Finding the share of As replaced by Sb that gives GaIn5As6 (Cm) a target lattice parameter c

We ask at which share of As replaced by Sb the lattice parameter c of GaIn5As6 (Cm) reaches 8.7814 Å, within 0.0300 Å. We answer this with SevenNet-l3i5+D3(BJ) calculations in SevenNet. Calculations are available only at 0, 16.7, 50, 83.3 and 100 %.

We begin with 16.7 %, which gives 8.6501 Å. This value is too low. One run does not show the direction, so we try 83.3 %. It gives 9.0643 Å. Fitting a straight line to the last two points gives roughly 38 %. The nearest setting we can use is 50 %. It returns 8.8006 Å. The target, 8.7814 Å, is thus met within the tolerance. In total the search took three runs.

A complete list of runs, in order of execution, follows.

```
share replaced (%)   c (Å)
16.7                8.6501
83.3                9.0643
50                  8.8006
```